For CsRbPtCl6 (F-43m), the pressure is sought at which the density equals 4.75 g/cm³, within 0.04 g/cm³. Calculations with PET-OMat-S, carried out in UPET 0.3.1, provide the answer. Only the settings 0, 1.5, 3, 4.5 and 6 GPa are accessible to calculation.

The initial run is made at 0 GPa. It gives 3.68 g/cm³.
The next run uses 1.5 GPa and gives 4.11 g/cm³. This setting was chosen because the value so far was too low, and pressure raises the density.
Since the last result approached the target without reaching it, the setting is moved further on, to 3 GPa, yielding 4.40 g/cm³.
According to a straight line through the last two points, the target lies at about 4.8 GPa. Of the available settings, 4.5 GPa is nearest. It yields 4.63 g/cm³.
The previous step was in the correct direction but insufficient. Continuing to 6 GPa gives 4.82 g/cm³.
The target of 4.75 g/cm³ lies between the results for the neighbouring settings 4.5 GPa and 6 GPa, but neither result is within the tolerance. The closer of the two is 6 GPa, with 4.82 g/cm³. A straight line between the two results reaches the target at about 5.4 GPa.